Adjustment of pressure for a prescribed lattice parameter c of ReSeO6 (P6/mmm)

At which pressure does the lattice parameter c of ReSeO6 (P6/mmm) reach 7.43 Å, within 0.01 Å? This is determined by calculations with LDA in VASP. No settings other than 0, 1.5, 3 and 4.5 GPa were considered in the calculations.

The value obtained in the first run, at 0 GPa, is 7.50 Å. The next run used 1.5 GPa, which gave 7.47 Å. This setting was chosen on the side indicated by physics, since pressure usually shortens the lattice parameters and the preceding value was too high.

The last two runs, joined by a straight line, place the target at about 3.5 GPa. At 3 GPa, the nearest setting available, 7.44 Å is obtained. The target 7.43 Å is thereby reached within the tolerance, and no further runs were made.